# Finding the share of S replaced by Se that gives NaInS2 (R-3m) its target density

We want the share of S replaced by Se at which the density of NaInS2 (R-3m) comes to 4.5 g/cm³, give or take 0.1 g/cm³. Calculations with LDA in GPAW should tell us. The choice is restricted to the settings we can actually run, which are 0, 25, 75 and 100 %.

Our first run is at 0 %. It comes out at 4.2 g/cm³.
The starting run used an end-of-range setting, and the result undershot. Only one side is left to try, so 25 % comes next, with a result of 4.5 g/cm³.
Close enough to the target of 4.5 g/cm³, so we are done after two runs.